Calculations with HSE06@PBE in GPAW are used to find, among 12 crystals of space group Cmc2_1, a crystal whose band gap equals 1.83 eV to within 0.09 eV. Only one candidate is calculated at a time. The geometries were not relaxed in these calculations but had been optimized earlier with r2SCAN.

Known values of the mean atomic mass are collected for every candidate in the table below.

```
candidate,mean atomic mass (u)
AlGa2N3,34.74
Zn3Se2S,64.36
Cd3TeS2,88.16
Cs2S3,72.40
MgZnCdO3,41.68
Al4CO4,20.44
Pb3IF5,93.72
In4CO4,59.48
Al2InN3,35.13
MgZnCdTeSe2,81.27
Mg2CdSe2S,58.50
Ga4CO4,39.43
```

Earlier results for crystals of space group Cmc2_1 show that those with a higher mean atomic mass mostly have a smaller band gap. This was used to guide the choice of candidates.

A first calculation is performed for Cs2S3 and yields a band gap of 2.41 eV.

This result is too high, so a crystal with a higher mean atomic mass is taken next: Cd3TeS2, with a mean atomic mass of 88.16 u. It gives 1.77 eV.

This is within the tolerance of the target, 1.83 eV, and this crystal is therefore identified as the one sought. The search ended after two runs.